Here we search for the biaxial strain in the (001) plane that brings the elastic constant C12 of HfSiC2 (P-4m2) to 60.15 GPa, to within 0.50 GPa. Each trial is a calculation with PBEsol in Quantum ESPRESSO. Only -2, -1, 0, +1 and +2 % are available as settings for the runs, and any answer must be chosen from among them.

A first run at +1 % gives us 65.93 GPa. That lies above the target, and one run alone cannot tell us the direction. A second run at -1 % gives 62.29 GPa.

The last two runs define a straight line that crosses the target at around -2.2 %. At -2 %, the closest setting to that, the result is 60.38 GPa. This is close enough to 60.15 GPa to count as a match, so no further runs are needed. In total we made three runs.

The following table sums up each run discussed so far, starting with the earliest.

| strain (%) | C12 (GPa) |
|---|---|
| 1 | 65.93 |
| -1 | 62.29 |
| -2 | 60.38 |